For 10 crystals of space group I-4, the band gap is computed one by one with HSE06@PBE using GPAW 26.7.0, until a value of 0.6 eV within 0.1 eV is found. The geometries used here had been relaxed with PBEsol. For each candidate, the mean atomic mass is available in advance, as shown below.

```json
[
  {"candidate": "BaSrNbBiO6", "mean atomic mass (u)": 62.3},
  {"candidate": "HfSnTe4", "mean atomic mass (u)": 134.6},
  {"candidate": "CsLaAu4O8", "mean atomic mass (u)": 84.8},
  {"candidate": "RbLaAu4O8", "mean atomic mass (u)": 81.4},
  {"candidate": "Ag2GePbS4", "mean atomic mass (u)": 78.0},
  {"candidate": "KLaAu4O8", "mean atomic mass (u)": 78.1},
  {"candidate": "Si5GeN8", "mean atomic mass (u)": 23.2},
  {"candidate": "Cd2SiGeAs4", "mean atomic mass (u)": 78.2},
  {"candidate": "AlGaHgS4", "mean atomic mass (u)": 60.8},
  {"candidate": "BaLiAgGeSe4", "mean atomic mass (u)": 80.1}
]
```

The choice is guided by earlier results for crystals of space group I-4, in which the band gap is mostly smaller where the mean atomic mass is higher. For BaSrNbBiO6, the first candidate, a band gap of 3.5 eV is calculated. Since the result is too high, a higher mean atomic mass is required. The candidate CsLaAu4O8 (84.8 u) gives 2.9 eV. Too high a value calls for a higher mean atomic mass, and HfSnTe4, with 134.6 u, is calculated next, yielding 0.6 eV. The search is ended here, since this crystal is the one sought. It was found after three runs.